## In-plane stress of LiBeAs (P4/nmm) as a function of biaxial strain in the (100) plane

The target is an in-plane stress of -4.292 GPa ± 0.600 GPa for LiBeAs (P4/nmm). The required biaxial strain in the (100) plane is found from LDA runs in Quantum ESPRESSO 7.5. The accessible settings are restricted to -3, -1.5, +1.5 and +3 %.

We begin at +3 % and obtain 4.117 GPa.

With the value too high, the next step follows from physics: more stretching needs more tensile stress. Hence +1.5 %, giving 2.215 GPa.

A linear estimate from the last two runs points to about -3.6 %. We run the nearest setting, -3 %, and obtain -5.420 GPa.

Between -3 % and +1.5 % lies the target, and at -1.5 %, between them, the value is -2.533 GPa.

The search ends without a match. The target of -4.292 GPa falls between the results for -3 % and -1.5 %, adjacent settings, yet neither is within tolerance. The nearest is -3 % (-5.420 GPa). Interpolating linearly, the target would be reached at about -2.4 %.